## Adjustment of the lattice parameter c of HfMoN2 (P-6m2) through the pressure

The question addressed here is which pressure yields a lattice parameter c of 10.172 Å for HfMoN2 (P-6m2), within 0.003 Å. It is answered by PBEsol calculations in VASP. Runs can be carried out at 0, 4, 8 and 12 GPa and at no other settings.

A first run at 0 GPa gives 10.242 Å. It is known that pressure usually shortens the lattice parameters. With the value so far too high, 4 GPa was therefore calculated next, giving 10.218 Å. The straight line through the two latest values crosses the target at roughly 11.7 GPa. Accordingly, 12 GPa is chosen as the nearest available setting, and 10.173 Å is obtained. This result meets the target within the tolerance. The search was accordingly concluded, three runs having been made in all.